### Tuning the minimum direct gap of Na4B2O5 (C2/c) by biaxial strain in the (100) plane

This section asks which biaxial strain in the (100) plane gives Na4B2O5 (C2/c) a minimum direct gap of 5.33 eV, within 0.01 eV, and answers it with HSE06@PBE calculations in GPAW. The structures entering these calculations are those obtained earlier by relaxation with PBE. Calculations can be done at -1, 0, +1 and +2 % and at no other setting.

The first value, obtained at 0 %, is 5.41 eV.

The result exceeds the target, and a single run gives no direction. A second run at +1 % yields 5.33 eV.

This agrees with 5.33 eV to within the tolerance, and the search is complete.